# Searching crystals that contain selenium for a crystal with a chosen longitudinal speed of sound

Which of 10 crystals that contain selenium has a longitudinal speed of sound of 4.03 km/s, within 0.03 km/s? To find out, the longitudinal speed of sound is calculated with r2SCAN in the unnamed plane-wave code, one candidate at a time.

The table below gathers the volume per atom of each candidate, taken from earlier calculations.

| candidate | structure | volume per atom (Å³) |
|---|---|---|
| InCuSeS | Pmm2 | 22.8 |
| Pb4Te3Se | R3m | 34.2 |
| In2Cu2SeS3 | C2 | 22.0 |
| ZnAlInSe4 | I-4 | 25.7 |
| ZnCu2PbSe2S2 | Fmm2 | 22.2 |
| AlCuSe2 | I-42d | 21.6 |
| Sn4TeSeS6 | R3m | 25.5 |
| ZnCd3Se4 | P-43m | 27.2 |
| AlGaIn2Se6 | P-6m2 | 24.6 |
| PtSe2 | Pa-3 | 19.7 |

Among crystals that contain selenium, the volume per atom and the longitudinal speed of sound tend to move in opposite directions in earlier results, so a larger volume per atom points to a lower longitudinal speed of sound. This helps decide where to look.

1. To start with, ZnAlInSe4 is calculated and gives 3.82 km/s.
2. The value lies below the target. A smaller volume per atom is needed, and AlGaIn2Se6, with 24.6 Å³, gives 4.26 km/s.
3. A straight line through the last two results puts the target at a volume per atom of about 25.2 Å³. Of the crystals left, Sn4TeSeS6 comes closest with 25.5 Å³, and it gives 4.02 km/s.

That falls inside the tolerance, so this is the crystal the search set out to find.